Finding the share of P replaced by Sb that gives InP (zinc blende) its wanted transverse speed of sound

At which share of P replaced by Sb does the transverse speed of sound of InP (zinc blende) reach 2.112 km/s, within 0.040 km/s? Calculations with PBEsol in VASP 6.6.1 answer this. Only the settings 0, 25, 50, 75 and 100 % are available for a run, and the search stays within them.

The search begins at 75 %, which gives 1.982 km/s.

The result lies below the target, and one run leaves the direction open. We therefore calculate at 100 % and find 1.870 km/s.

The last two runs, joined by a straight line, point to about 46 %. At 50 %, the nearest available setting, we find 2.124 km/s.

This lies within the tolerance, so the search stops after three runs.